The search concerns 12 crystals that contain scandium, of which one with a mean nearest-neighbour distance of 1.931 Å (within 0.030 Å) is wanted. Each mean nearest-neighbour distance is calculated separately with LDA in CP2K 2026.2. Known values of the mean atomic mass are given for all candidates in the following table.

| candidate | structure | mean atomic mass (u) |
|---|---|---|
| YScAl2O6 | P-3m1 | 28.38 |
| YScS2 | P4/mmm | 49.50 |
| YScP2 | P4/mmm | 48.95 |
| ScBSe3 | R-3c | 58.54 |
| Y2ScAlN4 | C2/m | 38.22 |
| Sc2GeTeS3 | Imm2 | 55.19 |
| ScGaGe2Te5 | R3m | 99.77 |
| ScSb3Te4Se2 | R3m | 107.86 |
| La2Sc2InN5 | C2/m | 55.26 |
| ScAlInN3 | Cc | 38.13 |
| ScAlN2 | P3m1 | 24.99 |
| Y2Sc3N5 | C2/m | 38.27 |

It is known from earlier results for crystals that contain scandium that the mean nearest-neighbour distance is mostly larger when the mean atomic mass is higher. The search is directed accordingly.

A mean nearest-neighbour distance of 2.785 Å is obtained for the first candidate, ScGaGe2Te5. Too high a value is obtained, so the search moves to a lower mean atomic mass. For ScAlInN3, with 38.13 u, the result is 1.954 Å. With this result, the search is concluded. This crystal meets the target.